Biaxial strain in its plane required for a target band gap in SnSb2Te4 (single layer)

For SnSb2Te4 (single layer), the biaxial strain in its plane giving a band gap of 0.81 eV, within 0.01 eV, was sought. The runs used r2SCAN in VASP 6.6.1. Structural relaxation had been done beforehand with PBE. Runs were available for -0.8, 0, +0.8 and +1.6 %, and only for these.

The run at 0 % came first and yielded 0.79 eV. A second run was made at -0.8 %, because the value was too low and one run did not show the direction. This run gave 0.81 eV. This lay close enough to 0.81 eV, and the search was ended after two runs.